The target is a formation energy of -1.838 eV/atom, with a tolerance of 0.070 eV/atom, among 9 crystals that contain lithium. Each candidate is calculated in turn with PBE+D3(BJ) in SIESTA.

For each candidate, the table gives the mean atomic mass, which is known beforehand.

```
candidate	structure	mean atomic mass (u)
Li3As	P6/mmm	23.9
LiGaF4	R-3m	25.4
Na3LiBr4	Pm-3m	49.4
LiAlF4	R-3m	18.3
Ba2NaLiAs2	P-62m	75.7
Ba2NaLiP2	P-62m	61.1
LiBr	rock salt	43.4
Li2BeSiO4	Pc	14.4
Ba2NaLiSb2	P-62m	91.4
```

Within crystals that contain lithium, earlier results point to a higher formation energy for those with a higher mean atomic mass, in most cases. This serves as a guide in the search. The search begins with Ba2NaLiP2, which gives -0.970 eV/atom. Since the value is above the target, a candidate with a lower mean atomic mass is chosen: LiGaF4, at 25.4 u. Its result is -2.817 eV/atom. A linear estimate from the last two results gives a mean atomic mass of about 44.3 u. With 43.4 u, LiBr is the closest of the remaining crystals, and it yields -1.831 eV/atom. With this result, the search has found its crystal.